I wanted the pressure at which InCuO2 (P4mm) has a volume per atom of 12.00 Å³, to within 0.10 Å³. To find it, I ran PBE in Quantum ESPRESSO. The only settings available for runs are 0, 1.5, 3 and 6 GPa.

I started at 0 GPa, which gives 13.15 Å³. The result so far is too high. Since pressure lowers the volume per atom, I moved to 3 GPa, which gives 12.27 Å³.

Still short of the target in the same direction. At 6 GPa the result is 11.77 Å³. I stopped here without a setting that works. The neighbours 3 GPa and 6 GPa give results on either side of 12.00 Å³, and neither falls within the tolerance. 6 GPa comes closest with 11.77 Å³. Interpolating linearly between them gives about 4.6 GPa.